Target: a work function of 5.086 eV for TaMoTe4 (single layer), within 0.004 eV. Setting varied: biaxial strain in its plane. Each run is calculated with PBEsol in VASP. These calculations start from structures relaxed with another method, PBE. Only the settings 0, +1, +2 and +3 % are supported for runs.

Starting at 0 %, the run returns 5.036 eV. With the first run at an end of the range and its value too low, only one direction is left to explore. The workflow continues with +1 %: 5.056 eV. The last step went the right way but not far enough. The next run goes further, to +2 %, and gives 5.085 eV. That lies within the tolerance, which ends the search.